For Ni3PtSi4 (Pm), the volume per atom depends on biaxial strain in the (001) plane. The aim is a value of 12.345 Å³, within 0.010 Å³. The calculations are done with PBEsol in VASP. The settings at which a calculation may be performed are restricted to -2.4, -1.6, -0.8 and 0 %.

A first calculation at 0 % gives 12.625 Å³. So far the result was too high. It is known that stretching a crystal usually gives it more volume. That pointed to -0.8 % as the next setting. The run gave 12.528 Å³. A linear estimate puts the target near -2.31 %. The nearest setting available is -2.4 %. There the result is 12.343 Å³. The value is close enough to the target. No further runs are needed.